**Matching a set minimum direct gap within sheets that contain selenium**

Which of the 11 sheets that contain selenium reaches a minimum direct gap of 0.903 eV, within 0.030 eV, follows from calculations with PBE+D3(BJ) in the unnamed plane-wave code, run for one candidate at a time. The following table gives the mean nearest-neighbour distance of each candidate from earlier calculations.

| candidate | form | mean nearest-neighbour distance (Å) |
|---|---|---|
| Sn3Se2S4 | 2 layers | 2.6092 |
| Ga2SeS | 4 layers | 2.3932 |
| Bi2Sb2Te5Se | 3 layers | 3.0296 |
| WSeS | 5 layers | 2.4524 |
| As2Se3 | single layer | 2.5252 |
| Bi2Sb4Te7Se2 | single layer | 2.9724 |
| MoTeSe | single layer | 2.6068 |
| Ga6TeSe3S2 | 3 layers | 2.4395 |
| HfPt2Se6 | single layer | 2.5435 |
| GaSe | turned 180°, Se over Ga | 2.4602 |
| Hf3SeS5 | single layer | 2.5535 |

Among sheets that contain selenium, a larger mean nearest-neighbour distance mostly goes with a smaller minimum direct gap, according to earlier results. The search uses this to choose candidates.

1. Hf3SeS5 comes first and gives 1.119 eV.
2. The result exceeds the target. The search moves to a larger mean nearest-neighbour distance and takes Sn3Se2S4 (2.6092 Å), which gives 1.197 eV.
3. Against the rule of thumb, Sn3Se2S4 lands further from the target. The mean nearest-neighbour distance is not all that counts. Since the value lies above the target, the search picks Bi2Sb4Te7Se2, whose mean nearest-neighbour distance of 2.9724 Å is larger. It gives 0.902 eV.

With this match, the search concludes after three runs.